There are 16 candidates, all crystals that contain cadmium. The goal is a longitudinal speed of sound of 4.804 km/s, with a tolerance of 0.100 km/s. Calculations use SevenNet-l3i5 in SevenNet, one crystal at a time. The mean nearest-neighbour distance of every candidate is known from earlier calculations. It is listed below.

| candidate | mean nearest-neighbour distance (Å) |
|---|---|
| CdO (rock salt) | 2.393 |
| ZnCd4O5 (R-3m) | 2.334 |
| Mg4ZnCd2O7 (Cm) | 2.116 |
| CdCoO3 (C2/c) | 1.909 |
| Zn2CdHg3Se6 (P3m1) | 2.602 |
| Mg3CdHg2Te6 (Pm) | 2.836 |
| Zn3Cd2Te3Se2 (Cm) | 2.598 |
| CdSiSb2 (I-42d) | 2.678 |
| Mg2Cd2TeS3 (Pmmm) | 2.709 |
| MgZn4CdO6 (Cm) | 2.012 |
| CdHg4Te5 (I-4m2) | 2.880 |
| Cd6Te3Se2S (Cm) | 2.703 |
| CdSnAs2 (I-42d) | 2.671 |
| ZnCd2Se3 (I-4m2) | 2.596 |
| Cd4SiSnO8 (P2/m) | 2.062 |
| ZnCdHg2Te4 (I-42m) | 2.759 |

The choice is guided by earlier results for crystals that contain cadmium. There, a larger mean nearest-neighbour distance usually means a lower longitudinal speed of sound.

CdSiSb2 is calculated first. It gives 3.399 km/s. That is too low. The next candidate has a smaller mean nearest-neighbour distance: ZnCd4O5, at 2.334 Å. It gives 4.913 km/s. The linear estimate calls for a mean nearest-neighbour distance near 2.359 Å. The closest remaining candidate is CdO, with 2.393 Å. The result is 4.844 km/s. This is the crystal sought. The search ends after three runs.